# Screening single layers for a target effective hole mass

The question is which of 8 single layers has an effective hole mass of 0.23 mₑ, within 0.04 mₑ. The effective hole mass is calculated with PBEsol in FLEUR, one candidate after the other. The crystal structures were relaxed with PBE before these calculations. Earlier calculations provide the minimum direct gap for all candidates, as listed here.

```
candidate	minimum direct gap (eV)
LaSnSbTe4	0.68
SnSe2	1.05
AlN	3.67
BN	4.62
ZrSe2	1.09
ZrHfTiS6	1.07
YSnSbTe4	0.60
GaN	2.49
```

In earlier results for single layers, the minimum direct gap and the effective hole mass mostly rise together. A larger minimum direct gap points to a larger effective hole mass. This guides the search. First we calculate LaSnSbTe4. The effective hole mass is 0.28 mₑ. Too high. We pick a candidate with a smaller minimum direct gap, YSnSbTe4 (0.60 eV). The result is 0.21 mₑ. This is the one that was looked for. The search stops after two runs.